# Biaxial strain in the (0001) plane needed for a chosen in-plane stress in In4Se3S (P3m1)

Which biaxial strain in the (0001) plane brings the in-plane stress of In4Se3S (P3m1) to 1.402 GPa within 0.200 GPa? Runs with PBE+D3(BJ) in VASP 6.6.1 answer this. The available settings are -2, -1, +1 and +2 %. No other settings can be run.

We start at -1 %. The result is -0.798 GPa. So far the result is too low. We know that more stretching needs more tensile stress. This points to +2 %, which gives 1.374 GPa. The value is close enough. The search ends after two runs.